### Selecting among crystals that contain selenium by minimum direct gap

Out of 10 crystals that contain selenium, one with a minimum direct gap of 2.2 eV is wanted, within 0.1 eV. The minimum direct gap of each candidate is calculated separately, with SCAN in VASP 6.6.1. Structural relaxation was done in advance with HSE06, and these calculations start from the relaxed structures. The table below lists the mean atomic mass of each candidate, which is already known.

```
candidate           mean atomic mass (u)
AlGa3Ag4Se8 (C2)                    81.2
CdSnPb2Se4 (R3m)                   120.2
Mg6Se5S (C2/m)                      47.7
Mg2CdSeS2 (Cmc2_1)                  50.7
Pb3TeSe2 (P2/m)                    151.2
Ba2HfSe4 (I4/mmm)                  109.9
MgZnSe2 (R3m)                       61.9
GaCuSe2 (R-3m)                      72.8
GaCuSe2 (I-42d)                     72.8
HfPb2Se4 (I4/mmm)                  129.8
```

The selection is guided by a trend seen in earlier results for crystals that contain selenium: a higher mean atomic mass mostly comes with a smaller minimum direct gap.

1. A first calculation for GaCuSe2 (I-42d) gives a minimum direct gap of 0.4 eV.
2. This is too low, so the next candidate has a lower mean atomic mass: Mg2CdSeS2, whose mean atomic mass is 50.7 u. It gives 2.9 eV.
3. A linear estimate from the last two results places the target near a mean atomic mass of 56.9 u. The closest remaining candidate is MgZnSe2 (61.9 u), which gives 2.1 eV.

That value is close enough to 2.2 eV, so this crystal is the one sought, found after three runs.